Among 16 crystals that contain iron, one with a longitudinal speed of sound of 3.842 km/s, within 0.100 km/s, is sought. Candidates are calculated one at a time with MACE-MPA-0 in MACE.

The table lists the mean nearest-neighbour distance of each candidate, as obtained in earlier calculations.

| candidate | structure | mean nearest-neighbour distance (Å) |
|---|---|---|
| La3Al2FeO9 | P4/mmm | 2.0692 |
| FeCo2Pt | Pmmm | 2.5052 |
| TaFe3 | Fm-3m | 2.5651 |
| FeCo2Ni4Pd | P-4m2 | 2.5094 |
| MnFe2 | CdI2 type | 2.4522 |
| Fe3Co | Fm-3m | 2.4821 |
| AlFe3N4 | R3m | 1.8453 |
| Fe4Co3Ni | Im-3m | 2.4750 |
| FeCoB2 | Imma | 1.9506 |
| Fe2CoNi3Pt2 | Pmmm | 2.5992 |
| FeCoAs2 | Pmn2_1 | 2.3098 |
| Fe2Co2Pt | R3m | 2.5406 |
| GaFe2P | P2_1 | 2.2336 |
| FePt2Mo | Pmmm | 2.7096 |
| FeCo2Mo3B3 | Amm2 | 2.2216 |
| FeSiPb | Ima2 | 2.6085 |

In earlier results for crystals that contain iron, the longitudinal speed of sound is mostly lower where the mean nearest-neighbour distance is larger. Candidates are chosen accordingly.

First candidate: FeCoAs2, giving 5.686 km/s. Too high. Next is FeSiPb, whose mean nearest-neighbour distance is larger at 2.6085 Å, giving 3.774 km/s. The result is within the tolerance, and this crystal is the one sought.